### Determination of the pressure at which TiSi2 (Fddd) attains a prescribed lattice parameter c

The pressure at which the lattice parameter c of TiSi2 (Fddd) attains 8.5064 Å, to within 0.0070 Å, is to be determined. For this purpose, calculations are carried out with PBE using VASP. The settings open to calculation are restricted to 0, 2.5, 5 and 7.5 GPa.

A first calculation is made at 5 GPa, giving 8.4844 Å. Because the current result is too low and pressure usually shortens the lattice parameters, the search proceeds to 0 GPa. The value found there is 8.5571 Å. A linear estimate from the last two runs places the target at about 3.5 GPa. The run is therefore made at 2.5 GPa, the nearest available setting, and yields 8.5198 Å. Between 2.5 GPa and 5 GPa, which are adjacent among the available settings, the result passes through the target of 8.5064 Å. Neither setting, however, gives a value within the tolerance. The nearest value, 8.5198 Å, is found at 2.5 GPa, and a straight line between the two results meets the target at about 3.4 GPa.